The band gap of YBiTeO2 (I4mm) as a function of the strain along [100] under uniaxial stress

The question is at which strain along [100] under uniaxial stress the band gap of YBiTeO2 (I4mm) reaches 0.68 eV, within 0.02 eV. Calculations with LDA in Quantum ESPRESSO provide the answer. The underlying structures are those obtained from an earlier relaxation with PBE+D3(BJ). Only the settings 0, +0.8, +1.6 and +2.4 % can be examined, as the runs are restricted to these values.

The first calculation, at 0 %, gives 0.79 eV. With the first run placed at one end of the range of settings and its result too high, the remaining candidates all lay on one side, and the following run, at +1.6 %, gave 0.63 eV. A linear estimate based on the two most recent runs places the target near +1.10 %, so the next calculation is made at +0.8 %, the closest available setting. It yields 0.71 eV. The search thus closes without a match. The results at +0.8 % and +1.6 % lie on either side of the target of 0.68 eV, with +0.8 % the nearer at 0.71 eV, but neither is within the tolerance. Joining the two results by a straight line puts the target at approximately +1.10 %.